The question here is at which strain along [001] under uniaxial stress the volume per atom of ZnCdHg2Te4 (Pmm2) reaches 33.56 Å³, within 0.01 Å³. We answer it with MACE-MPA-0+D3(BJ) calculations in MACE 0.3.16. The settings available for a run are -2.4, -1.2, 0, +1.2 and +2.4 %, and nothing in between.

Our first setting is 0 %, which gives 33.43 Å³.

The current result is too low. It is known that stretching a crystal usually gives it more volume, so the search continues with +1.2 %. This gives 33.50 Å³.

A straight line through the last two runs reaches the target at about +2.2 %. The nearest available setting is +2.4 %, which gives 33.56 Å³.

This is within the tolerance of the target, so the search stops here.